A set maximum zone-centre phonon frequency without LO shift sought among crystals of space group P4/mmm

Aim of this series: pick out, from 12 crystals of space group P4/mmm, a crystal with a maximum zone-centre phonon frequency without LO shift of 850 cm⁻¹ within 20 cm⁻¹, calculating one candidate at a time with MACE-MPA-0+D3(BJ) in MACE. Earlier calculations had given the bulk modulus for every candidate. These values are listed below.

| candidate | bulk modulus (GPa) |
|---|---|
| KLaSn2O6 | 158.3 |
| ZrAl2PbO6 | 179.7 |
| BaSrSeO | 48.2 |
| Ba2HfTiO6 | 169.7 |
| CsRbPb2Cl6 | 23.3 |
| Ba2ZrPbO6 | 131.7 |
| BaSr2Hf3O9 | 167.8 |
| HfAl2PbO6 | 177.6 |
| NaLaHf2O6 | 178.8 |
| Ca2ZrPbO6 | 145.6 |
| Sr6SnPbO2 | 48.7 |
| Sr2ZrPbO6 | 136.9 |

Earlier results for crystals of space group P4/mmm showed that those with a higher bulk modulus mostly had a higher maximum zone-centre phonon frequency without LO shift. This guided the choice of candidates. First candidate: Ca2ZrPbO6. Its maximum zone-centre phonon frequency without LO shift came out as 797 cm⁻¹. To bring the value up toward the target, a higher bulk modulus was tried: KLaSn2O6, at 158.3 GPa, which gave 737 cm⁻¹. Contrary to the guide, KLaSn2O6 gave a result further from the target, which showed that the bulk modulus was not all that counted. Search continued. Result too low. Moved to a higher bulk modulus with ZrAl2PbO6 (179.7 GPa): 850 cm⁻¹. That matched the target of 850 cm⁻¹ within the tolerance, and the search among crystals stopped here.